A search of crystals of two elements for a given density

The search covers 10 crystals of two elements for a density of 3.444 g/cm³ ± 0.300 g/cm³. Each candidate is calculated separately with LDA+SOC in VASP.

Mean atomic mass is already known for each candidate:

| candidate | structure | mean atomic mass (u) |
|---|---|---|
| YHg | CsCl type | 144.7 |
| PtSe2 | CdI2 type | 117.7 |
| KBr | rock salt | 59.5 |
| KI | rock salt | 83.0 |
| Ta2S | P4/mmm | 131.3 |
| PtRh | rock salt | 149.0 |
| NaI | rock salt | 74.9 |
| HfGe | CsCl type | 125.6 |
| GaSb | Immm | 95.7 |
| BaPb | rock salt | 172.3 |

Earlier results for crystals of two elements mostly pair a higher mean atomic mass with a higher density. The next candidate is chosen on that basis.

The first candidate is YHg, with a density of 10.094 g/cm³. The result is above target. Next is KI, with a lower mean atomic mass of 83.0 u, giving 3.460 g/cm³. This is close enough to 3.444 g/cm³. The crystal sought has been found after two runs.